Among 11 crystals that contain sulfur, a crystal with a maximum zone-centre phonon frequency without LO shift of 311 cm⁻¹, within 5 cm⁻¹, was sought. Candidates were calculated one after another with LDA in SIESTA. The mean nearest-neighbour distance of each candidate was known from earlier calculations and is listed in the table below.

```
candidate          mean nearest-neighbour distance (Å)
Sn3Se5S (P31m)                                   2.673
Ca2MgS3 (P-3m1)                                  2.697
TlBiS2 (R-3m)                                    2.898
BiSbS2I2 (Pmn2_1)                                2.793
KGaSO (Pmm2)                                     2.155
MgPbS2 (P3m1)                                    2.537
Bi2Te2S (R-3m)                                   3.001
ZnPbS2 (R-3m)                                    2.638
In2AgAuS4 (I-4)                                  2.472
Zn2SeS (R3m)                                     2.339
YS (rock salt)                                   2.711
```

In earlier results for crystals that contain sulfur, those with a larger mean nearest-neighbour distance had mostly shown a lower maximum zone-centre phonon frequency without LO shift. The candidates were selected on this basis.

Ca2MgS3 was calculated first and gave 355 cm⁻¹.

The value lay above the target. BiSbS2I2, with a larger mean nearest-neighbour distance of 2.793 Å, was calculated next and gave 302 cm⁻¹.

A straight line through the last two results put the target at a mean nearest-neighbour distance of about 2.777 Å. Of the remaining candidates, YS (2.711 Å) came nearest and gave 310 cm⁻¹.

This crystal was the one sought, and no further candidates were examined.